This section finds the pressure that gives TaCr2WP4 (Amm2) a density of 9.105 g/cm³, within 0.020 g/cm³. All runs used r2SCAN as implemented in VASP. Only 0, 3, 6 and 9 GPa are available as settings for the runs.

The first run, at 0 GPa, gives 8.980 g/cm³.
The current result is too low. Because pressure raises the density, the search moved to 6 GPa, which gave 9.227 g/cm³.
The linear estimate is 3.0 GPa. The nearest setting we can use is 3 GPa. It gives 9.105 g/cm³.
This is within the tolerance, and the search ends.